This search looked for the biaxial strain in the (100) plane at which Cd2SnO4 (Pbam) had a minimum optical phonon frequency of 73.25 cm⁻¹, within 1.00 cm⁻¹. All runs used HSE06 in the unnamed plane-wave code. Runs could be carried out only at -2.4, -1.2, 0, +1.2 and +2.4 %.

We started at −1.2 %, which gave 77.39 cm⁻¹.

This came out too high, but one run alone did not show the direction, so a second run followed at 0 %, giving 76.84 cm⁻¹.

That moved toward the target without reaching it, and we continued to +2.4 %, which gave 57.94 cm⁻¹.

Since the target fell between the values at 0 % and +2.4 %, we chose +1.2 %, which lies between them, and obtained 72.86 cm⁻¹.

The value fell within the tolerance around the target of 73.25 cm⁻¹, which ended the search.

For reference, the runs described above are given below in the order in which they were performed.

| strain (%) | min. optical phonon at Γ (cm⁻¹) |
|---|---|
| −1.2 | 77.39 |
| 0 | 76.84 |
| 2.4 | 57.94 |
| 1.2 | 72.86 |